# Finding the biaxial strain in its plane at which GeSe (single layer) has the minimum direct gap we want

Which biaxial strain in its plane brings the minimum direct gap of GeSe (single layer) to 1.05 eV? We accept anything within 0.01 eV. To find out, we run PBE in FLEUR. The geometries were fixed in advance. They had been relaxed with PBEsol. The catch is that runs exist for 0, +0.8, +1.6 and +3.2 % and for nothing in between.

The search begins at 0 %, which gives 0.92 eV.

At the extreme setting used first, the computed value is too low. The remaining settings lie on a single side, and +0.8 % is taken next. It gives 0.99 eV.

Use the last two points for a linear estimate. That gives about +1.49 %. The available setting nearest to it is +1.6 %, with 1.05 eV.

This is close enough. The run at +1.6 % gives 1.05 eV. The search needed three runs.

This table puts every run from the text in one place. It keeps the order in which they ran.

| strain (%) | minimum direct gap (eV) |
|---|---|
| 0 | 0.92 |
| 0.8 | 0.99 |
| 1.6 | 1.05 |